The task is to find, among 14 films that contain indium, one with a surface energy of 1.628 J/m² to within 0.040 J/m². Candidates are calculated one by one with PET-MAD-S 1.6+D3(BJ) in UPET.

Earlier calculations give the mean nearest-neighbour distance of every candidate, as set out in the following table.

| candidate | crystal structure | film | mean nearest-neighbour distance (Å) |
|---|---|---|---|
| GaIn3N4(11-20) | R3m | 6.9 Å | 2.01 |
| GaInAsP(11-20) | P3m1 | 8.1 Å | 2.42 |
| In2AsP(11-20) | R3m | 4.2 Å | 2.52 |
| GaIn4As5(100) | Imm2 | 8.6 Å | 2.55 |
| Sc2InN3(010) | Immm | 6.8 Å | 2.23 |
| Ga2InSbAs2(11-20) | P3m1 | 6.4 Å | 2.52 |
| GaIn5P6(10-10) | P31m | 6.2 Å | 2.46 |
| AlIn2As2P(010) | Cm | 8.3 Å | 2.44 |
| AlGaInSb3(100) | Imm2 | 8.9 Å | 2.68 |
| Ga2InSb3(100) | Imm2 | 6.6 Å | 2.66 |
| GaInN2(11-20) | P3m1 | 8.4 Å | 1.95 |
| Al2GaInN4(010) | Cm | 6.5 Å | 1.87 |
| AlIn4Sb2P3(11-20) | R3m | 8.6 Å | 2.53 |
| In5As2P3(11-20) | R3m | 6.3 Å | 2.55 |

For films that contain indium, earlier calculations indicate that the surface energy is mostly lower where the mean nearest-neighbour distance is larger. The selection of candidates follows this trend.

For GaIn5P6(10-10), the first candidate, the surface energy comes out at 0.864 J/m².

The value lies below the target, so GaIn3N4(11-20), whose mean nearest-neighbour distance of 2.01 Å is smaller, is calculated next, giving 1.613 J/m².

With the target of 1.628 J/m² met within the tolerance, the search ends here, after two runs, with this crystal.